At which pressure does the volume per atom of Mg2Pb (antifluorite) come to 25.4 Å³, within 0.2 Å³? Runs with r2SCAN in GPAW 26.7.0 were made to find out. No runs were possible between or beyond the listed settings, which were 0, 2, 4 and 8 GPa.

At 4 GPa, the first run gave 24.5 Å³.

So far the value had been too low. It is known that pressure lowers the volume per atom. On that basis 2 GPa was chosen next, and it gave 25.4 Å³.

The result fell within the tolerance, and no further runs were needed.